## Search over biaxial strain in the (001) plane for a chosen volume per atom of GeSnO4 (Cmmm)

For GeSnO4 (Cmmm), the biaxial strain in the (001) plane that gives a volume per atom of 11.606 Å³, within 0.020 Å³, is sought with SevenNet-l3i5 calculations in SevenNet 0.13.0. Only the settings 0, +1, +2 and +3 % are available for runs.

The first run, at +2 %, gives 11.456 Å³. Because stretching a crystal usually gives it more volume, a value that is too low points to +3 %. That setting gives 11.615 Å³. The result lies within tolerance, and the search is complete after two runs.